Here is the question. Which of these 8 crystals of space group Cmmm that contain tungsten has a Fermi velocity of 5.18 ×10⁵ m/s, within 0.09 ×10⁵ m/s? We calculate the Fermi velocity one candidate at a time, with PBEsol in VASP 6.6.1.

For each candidate, the mean atomic mass is already known. Here it is:

| candidate | mean atomic mass (u) |
|---|---|
| W3Mo | 161.87 |
| ReW | 185.03 |
| TaW3 | 183.12 |
| AgW3 | 164.85 |
| VW3 | 150.62 |
| NbW3 | 161.11 |
| TiAl2W | 71.42 |
| ZrW | 137.53 |

Here is a rule of thumb for crystals of space group Cmmm that contain tungsten. When the mean atomic mass is higher, the Fermi velocity is mostly higher, too. Earlier results support this, and we use it to choose.

Take ReW first. It gives 6.97 ×10⁵ m/s. The result is too high, so the next mean atomic mass should be lower. VW3 has 150.62 u. It gives 6.03 ×10⁵ m/s. That is too high. So we want a crystal whose mean atomic mass is lower. We take ZrW, with a mean atomic mass of 137.53 u. It gives 5.24 ×10⁵ m/s. This is close enough to 5.18 ×10⁵ m/s. So this crystal is the one we wanted.